We have 12 crystals that contain aluminium to choose from. We want one with a band gap of 1.40 eV, give or take 0.07 eV. Each candidate is calculated in turn with PBE in PySCF 2.15.1. The geometry of each crystal was relaxed earlier, using PBEsol.

We do not need to calculate the mean atomic mass. It is known for all candidates:

| candidate | mean atomic mass (u) |
|---|---|
| AlIn2As3 (Cc) | 80.2 |
| AlSb (Immm) | 74.4 |
| YAlO3 (R-3c) | 32.8 |
| LuAlN2 (P4/mmm) | 57.5 |
| Al2GaAs2P (P3m1) | 50.8 |
| AlIn3P4 (P-4m2) | 61.9 |
| AlTlPt4P3I3 (P3m1) | 123.8 |
| AlIn3P4 (P-43m) | 61.9 |
| AlInP2 (R3m) | 50.9 |
| Al3Cu (P4/mmm) | 36.1 |
| GaAlAs2 (R3m) | 61.6 |
| Al2SeS (Pmn2_1) | 41.2 |

Earlier results for crystals that contain aluminium link the two properties the opposite way: a higher mean atomic mass mostly comes with a smaller band gap. This holds for crystals that contain aluminium, and we use it to guide the choice.

First candidate: YAlO3. Its band gap is 5.14 eV. We are above the target. So we look for a higher mean atomic mass. AlSb, at 74.4 u, gives 0.00 eV. We are below the target. So we look for a lower mean atomic mass. Al2GaAs2P, at 50.8 u, gives 1.41 eV. This is the crystal we were looking for.